Crystals that contain silicon: selection by effective electron mass

The 11 crystals that contain silicon considered here are calculated one at a time with PW91 in SIESTA 5.4.2, until one gives an effective electron mass of 0.25 mₑ within 0.02 mₑ. All structures used here had first been relaxed with PBEsol. The following table gives, for each candidate, the minimum direct gap as found in earlier calculations.

| candidate | minimum direct gap (eV) |
|---|---|
| Si3GeSn2 (I-4m2) | 0.32 |
| ZrSi2GeO8 (C2) | 4.46 |
| SnSiO4 (C222_1) | 3.01 |
| SiGe4SnN8 (R3m) | 1.54 |
| Si4GeC5 (R3m) | 3.44 |
| SiSnC2 (P3m1) | 2.12 |
| SiGe (Imm2) | 0.47 |
| Si3N4 (P31c) | 4.70 |
| ZrSiSn2O8 (P3m1) | 2.76 |
| LaTaSi2O8 (I-4m2) | 3.17 |
| BaHg2Si2S7 (Pc) | 2.15 |

Among crystals that contain silicon, a larger minimum direct gap has mostly gone with a larger effective electron mass in earlier results, and the choice is guided by this.

The first calculation, for Si3GeSn2, yields 0.06 mₑ.

The result falls short of the target. The next candidate is therefore SiGe, whose minimum direct gap is larger at 0.47 eV, and it yields 0.26 mₑ.

This crystal meets the target within the tolerance and is the one sought, found after two runs.